Out of 10 crystals that contain magnesium, which one has a formation energy of −0.7123 eV/atom (within 0.0800 eV/atom)? To find out, we calculated the formation energy for the candidates one after the other, using LDA in SIESTA.

Here are the mean nearest-neighbour distances of all the candidates, as found in earlier calculations.

```
candidate  structure  mean nearest-neighbour distance (Å)
Li2MgO2        P-3m1                               1.9357
Mg2SeS          Ima2                               2.4748
MgZnTeSe        Pmm2                               2.5486
Mg4SiSnO8      F-43m                               1.8683
Mg3CdO4           Cm                               2.0504
Mg3SnO4           Cm                               2.0091
CaMg2AsN      P4/mmm                               2.3239
Mg3Se2S         Imm2                               2.4841
MgZnHgS3        P3m1                               2.3949
Mg3PH3         Pm-3m                               2.3815
```

For crystals that contain magnesium, a larger mean nearest-neighbour distance usually goes along with a higher formation energy, based on earlier results. This helped us choose the next candidate.

We started with Li2MgO2, which gives −2.5248 eV/atom.

This is too low, so next we tried a crystal with a larger mean nearest-neighbour distance: MgZnHgS3, whose mean nearest-neighbour distance is 2.3949 Å. It gives −0.9011 eV/atom.

Drawing a straight line through the two latest results, we expect the target near a mean nearest-neighbour distance of 2.4483 Å. The closest remaining candidate is Mg2SeS at 2.4748 Å, which gives −1.3907 eV/atom.

The result for Mg2SeS is further from the target than before, which the rule of thumb did not predict. The mean nearest-neighbour distance is only part of the story, and the search goes on. Since the result lies below the target, we turn to a crystal with a larger mean nearest-neighbour distance, namely MgZnTeSe (2.5486 Å), which yields −0.6895 eV/atom.

This crystal fits the target of −0.7123 eV/atom, and the search ends after four runs.